The aim was to find the biaxial strain in the (001) plane at which the density of BaSrTi2O6 (Fm-3m) reached 5.51 g/cm³, within 0.01 g/cm³. This was answered with rigid-ion Morse calculations in LAMMPS 22 Jul 2025. The set of settings was fixed in advance at -0.75, 0, +0.75 and +1.5 %, so runs could be made at these values only.

At 0 %, the first run gave 5.55 g/cm³.

Because stretching a crystal usually lowers its density and the value so far was too high, the setting +0.75 % was tried next. It gave 5.51 g/cm³. The result fell within the tolerance, and no further runs were needed.